**Screening of crystals that contain selenium by density**

To identify which of 16 crystals that contain selenium had a density of 5.497 g/cm³ within 0.080 g/cm³, the candidates were calculated individually with PBE in Quantum ESPRESSO.

The mean atomic mass of each candidate was already known and is listed in the following table.

```
candidate      structure  mean atomic mass (u)
Zn3Pb3TeSe3S2       P31m                103.86
ZnIn2Se4             I-4                 87.27
La4Se3S            Pm-3m                103.08
Sn2SeS            P4/mmm                 87.11
Mg2Cd2TeSe3           Cm                 79.74
MgPbSe2             R-3m                 97.36
MgSeO                 R3                 39.76
Ge4TeSe3             R3m                 81.88
Sn4PbSe5          I4/mmm                107.69
Zn2Pb3Se2S3          R3m                100.65
Be3Cd3Se2S4         P3m1                 54.20
Sr4SeO3            Pm-3m                 59.68
Zn3CdSe4           P-43m                 78.05
Tl3AsSe3             R3m                132.14
MgGeSe2             P3m1                 63.72
LiInSe2           Pna2_1                 69.93
```

Among crystals that contain selenium, a higher mean atomic mass had been found mostly to go with a higher density in earlier results. The search made use of this trend.

Starting with Mg2Cd2TeSe3, the calculation gave 4.417 g/cm³. To raise the result, a candidate with a higher mean atomic mass was selected, namely Sn4PbSe5 (107.69 u). It gave 6.349 g/cm³. A linear estimate based on the last two results gave a mean atomic mass of about 95.36 u. The candidate MgPbSe2, with 97.36 u, was closest and resulted in 6.374 g/cm³. Against the expected tendency, MgPbSe2 gave a value further from the target, so the mean atomic mass could not account for everything. To lower the result, a candidate with a lower mean atomic mass was selected, namely Ge4TeSe3 (81.88 u). It gave 5.428 g/cm³. This crystal satisfied the requirement of 5.497 g/cm³, and the search closed after four runs.